The task is to find, among 13 crystals of space group P3m1, one with a maximum zone-centre phonon frequency without LO shift of 591 cm⁻¹, within 20 cm⁻¹. Candidates are calculated one by one with PET-MAD-S 1.6 in UPET. We start from known values. Earlier calculations give the following bulk modulus for the candidates:

```
candidate,bulk modulus (GPa)
CaAlAs,50
MgZnSe2,53
Al2GaP2N,100
Hf2GeSnC2,113
Ga2InB3N6,227
Nb4CN3,211
Ge11Sn,57
Sc3Al2InN6,160
GaIn2Sb2As,48
ScAlAs2,62
In3SbP2,56
AlInSbN,71
HfTi4NbC6,246
```

Among crystals of space group P3m1, earlier results link the two properties. When the bulk modulus is higher, the maximum zone-centre phonon frequency without LO shift is mostly higher. The choice follows this. The first candidate is HfTi4NbC6. Its maximum zone-centre phonon frequency without LO shift comes out at 715 cm⁻¹. The result is above the target. So the next pick is Ga2InB3N6, with a lower bulk modulus of 227 GPa. It gives 1241 cm⁻¹. For Ga2InB3N6 the value went the wrong way. The rule of thumb failed here. The bulk modulus is not the only factor. The search continues. Since the result is too high, the next candidate has a lower bulk modulus. This is Ge11Sn, with 57 GPa. Its result: 284 cm⁻¹. Linear estimate from the last two results: a bulk modulus of about 112 GPa. The nearest remaining candidate is Hf2GeSnC2 (113 GPa). Result: 678 cm⁻¹. By a linear estimate the target lies at a bulk modulus near 101 GPa. Among those left, Al2GaP2N is closest (100 GPa). Its result: 599 cm⁻¹. This crystal matches the target 591 cm⁻¹. The search stops after five runs.